This entry records a search among 9 crystals of space group Pm-3m for one with a density of states near the Fermi level of 0.60 states/eV per atom, to within 0.02 states/eV per atom. Candidates are calculated one after another using WC in Elk. Prior to these calculations, all structures had been relaxed using PBE. As a guide, the mean atomic mass of each candidate is tabulated below.

```
candidate	mean atomic mass (u)
La3InB	108
Sc3PbC	71
As	75
Ge	73
La3InC	109
La3PbC	127
La3InSi	112
La3InN	109
Y3PbC	97
```

Earlier results for crystals of space group Pm-3m show that those with a higher mean atomic mass mostly have a higher density of states near the Fermi level. This trend guides the choice of candidates here.

1. For As, the first candidate, the calculation gave 0.44 states/eV per atom.
2. As the value is too low, the search moved to a higher mean atomic mass, choosing Y3PbC (97 u). The calculation gave 0.47 states/eV per atom.
3. The value lies below the target. The next calculation was for La3InSi, which has a higher mean atomic mass (112 u), and the result was 1.12 states/eV per atom.
4. Drawing a straight line through the previous two results pointed to a mean atomic mass of about 100 u. Among those left, La3InB (108 u) was closest. Its result was 1.02 states/eV per atom.

The search ends here without a match. On the results so far and the rule that guided the search, the wanted crystal should have a mean atomic mass between 97 u and 108 u, yet none of the untried candidates falls in that range. The closest result was that of Y3PbC, at 0.47 states/eV per atom.